Screening of films that contain indium for a target surface energy

Which of 16 films that contain indium has a surface energy of 1.50 J/m², within 0.04 J/m²? The surface energy is calculated with PET-MAD-S 1.6 in UPET, one candidate at a time. In the following table, the mean nearest-neighbour distance known from earlier calculations is shown for each candidate.

| candidate | crystal structure | film | mean nearest-neighbour distance (Å) |
|---|---|---|---|
| In3As2P(100) | Imm2 | 6.4 Å | 2.5739 |
| InPb(11-20) | R-3m | 10.5 Å | 3.2210 |
| In5As4P(11-20) | R3m | 6.4 Å | 2.6015 |
| InN(11-20) | wurtzite | 5.3 Å | 2.0863 |
| Ga2InAsP2(010) | Imm2 | 4.0 Å | 2.3424 |
| Sc2InN3(11-20) | P3m1 | 3.4 Å | 2.0016 |
| InAgAu3(11-20) | P3m1 | 4.6 Å | 2.7838 |
| GaIn4Sb5(010) | Cm | 4.6 Å | 2.7266 |
| In3Sb2As(100) | I-4m2 | 9.1 Å | 2.7251 |
| InAuSn(110) | I4mm | 4.7 Å | 2.9164 |
| GaInSb2(11-20) | R3m | 9.1 Å | 2.6905 |
| YInN2(001) | I4_1/amd | 11.6 Å | 2.3060 |
| Sc3In2N5(010) | Immm | 9.1 Å | 2.2263 |
| Ga2InAs3(100) | Imm2 | 6.1 Å | 2.4731 |
| Y2Sc2InN5(010) | Immm | 9.3 Å | 2.2486 |
| InSb2P3(11-20) | P-6m2 | 6.9 Å | 2.4942 |

Earlier results for films that contain indium show that a larger mean nearest-neighbour distance mostly goes with a lower surface energy. This is used to guide the choice of candidates.

1. Starting with Ga2InAs3(100), the result is 0.67 J/m².
2. The value falls short of the target. Next, Sc2InN3(11-20) is chosen for its smaller mean nearest-neighbour distance (2.0016 Å), and 1.47 J/m² is obtained.

This crystal is accordingly taken as the one that was looked for, and no further crystals are examined.